Dependence of the volume per atom of AlGa2As2P (Imm2) on strain along [001] under uniaxial stress

For AlGa2As2P (Imm2), the strain along [001] under uniaxial stress is sought at which the volume per atom comes to 22.57 Å³, with a tolerance of 0.02 Å³. The runs are PBE calculations performed in VASP. Calculations can be carried out only at -1.2, 0, +1.2 and +2.4 %.

At 0 %, the first calculation yields 22.69 Å³. The current value is too high. It is known that stretching a crystal usually gives it more volume. The search therefore moves to −1.2 %, which yields 22.58 Å³. With this result inside the tolerance, the search ends.